Finding the biaxial strain in the (0001) plane that gives In4TeSeS2 (P3m1) a chosen density

Here the task is to find the biaxial strain in the (0001) plane that brings the density of In4TeSeS2 (P3m1) to 5.12 g/cm³, with a tolerance of 0.01 g/cm³. The runs are done with PET-MAD-S 1.6+D3(BJ) in UPET 0.3.1. For this question I work with the settings 0, +0.5, +1 and +1.5 % only, because those are the ones at which a run can be done.

My first calculation is at 0 %. It gives 5.19 g/cm³. The current result is too high. I use the fact that stretching a crystal usually lowers its density, so +0.5 % is the natural next step. It gives 5.15 g/cm³. A linear estimate based on the last two runs points to about +0.88 %. At +1 %, the nearest available setting, the result is 5.12 g/cm³. That meets the target 5.12 g/cm³ within the tolerance, and I stop.

I collect every run from the steps above in the following table, in the order in which they were made.

| strain (%) | density (g/cm³) |
|---|---|
| 0 | 5.19 |
| 0.5 | 5.15 |
| 1 | 5.12 |